For KNbO3 (R3m), we look for the share of K replaced by Na at which the lattice parameter c equals 7.057 Å within a tolerance of 0.003 Å. The answer is found by running MACE-MPA-0 calculations in MACE 0.3.16 at several settings. Calculations in this data set can be run only at 0, 33.3, 66.7 and 100 %, and no intermediate settings are available.

The initial run is made at 100 % and gives 7.041 Å.

The search began at one end of the settings, where the result turned out too low. Only one direction was left open after that, and the following run, at 33.3 %, gave 7.079 Å.

From a straight line through the previous two points, the target should lie at about 72 %. The run at 66.7 %, the closest setting available, returns 7.057 Å.

At 66.7 % the calculation gives 7.057 Å, close enough to 7.057 Å, and the search ends after three runs.